### Adjusting pressure to set the lattice parameter c of V6As5P (P-62m)

For V6As5P (P-62m), the pressure giving a lattice parameter c of 6.485 Å, within 0.001 Å, was sought. The runs used PBEsol in VASP. Runs were available for 0, 1.5, 3 and 6 GPa, and only for these.

The run at 0 GPa came first and yielded 6.469 Å. The first run used a setting at one end of the range and gave a value that was too low. The search therefore moved to the only side left and tried 1.5 GPa, which gave 6.474 Å.

Taking a straight line through the previous two runs, the target lay at about 4.8 GPa. 6 GPa was the nearest setting available and gave 6.486 Å. The search ended here, since the result was within the tolerance.